Mg6CdFeO8 (P4/mmm): locating a target mean nearest-neighbour distance as a function of biaxial strain in the (001) plane

A target mean nearest-neighbour distance of 2.1207 Å for Mg6CdFeO8 (P4/mmm), within 0.0009 Å, is approached by varying the biaxial strain in the (001) plane, with each run computed using PBE in VASP. Runs could be performed at -0.5, 0, +0.5 and +1 % only.

An initial run at +1 % yields 2.1092 Å. The value from the first run at an extreme setting was found to be too low, which left settings on one side only. 0 % was taken next and gave 2.1211 Å.

With this value, the target of 2.1207 Å is reached within the tolerance after two runs, and the search was stopped. If the runs are interpolated, exactly 2.1207 Å is reached at about +0.034 %.